One candidate at a time, PBEsol calculations in the unnamed code give the minimum direct gap of 15 crystals of space group P-4m2, until one reaches 1.153 eV within 0.080 eV. Each candidate's formation energy, as obtained in earlier calculations, is given in the table.

```
candidate,formation energy (eV/atom)
ZnPbS2,-0.470
MgCdTe2,-0.601
YNbO4,-3.032
ZrTiCo2Bi2,-0.411
Si3SnO8,-2.401
Zn6SeS5,-0.798
Ca2CdSe2F2,-2.400
GaInP2,-0.285
ZrHfS4,-1.392
AlGa7Sb8,-0.120
Zn3CdSe4,-0.634
GaIn3As2P2,-0.220
Al3CuP2S2,-0.696
Zn4Te3Se,-0.452
GaInN2,-0.238
```

The choice is guided by earlier results for crystals of space group P-4m2: where the formation energy is higher, the minimum direct gap is mostly smaller.

We start with Zn3CdSe4, which gives 0.943 eV. This is too low, so a crystal with a lower formation energy is next: Zn6SeS5, at -0.798 eV/atom. It gives 1.842 eV. Since the value exceeds the target, Al3CuP2S2 follows, with a higher formation energy (-0.696 eV/atom) and a result of 1.208 eV. This lies within tolerance, so this crystal is the one sought.